Finding the strain along [010] under uniaxial stress that gives BaCSNCl (P2_1/m) a target minimum direct gap

Which strain along [010] under uniaxial stress brings the minimum direct gap of BaCSNCl (P2_1/m) to 5.398 eV, within 0.006 eV? The answer is sought with HSE06@PBE in GPAW. Each crystal structure had been relaxed with PBE beforehand. Calculations are available only at the following settings: -1.5, 0, +1.5 and +3 %.

A first calculation at 0 % yields 5.357 eV. This is too low, and one run does not show which way to go. A second run at +1.5 % gives 5.399 eV. Here the result meets the tolerance, and the search ends.